## Reaching a target mean nearest-neighbour distance in ScInN2 (Cm) through the strain along [010] under uniaxial stress

The question is at which strain along [010] under uniaxial stress the mean nearest-neighbour distance of ScInN2 (Cm) reaches 2.2935 Å, within 0.0010 Å. I answered it with BLYP calculations in SIESTA. Calculations can only be done at -2.25, -1.5, -0.75 and 0 %.

The first run is at 0 % and gives 2.2994 Å. So far the value is too high. The next setting follows from the fact that stretching a crystal usually moves its atoms apart, which points to −0.75 %. Its result is 2.2990 Å. The change was in the right direction but fell short, so I continued to −2.25 %, which gives 2.2909 Å. From the last two runs, a linear estimate lands at about −1.77 %. At −1.5 %, the closest setting available, the result is 2.2964 Å. There is no setting between −2.25 % and −1.5 %, and the target of 2.2935 Å sits between their results without either being within the tolerance. The closest is −2.25 %, giving 2.2909 Å. A linear estimate for the target is about −1.90 %.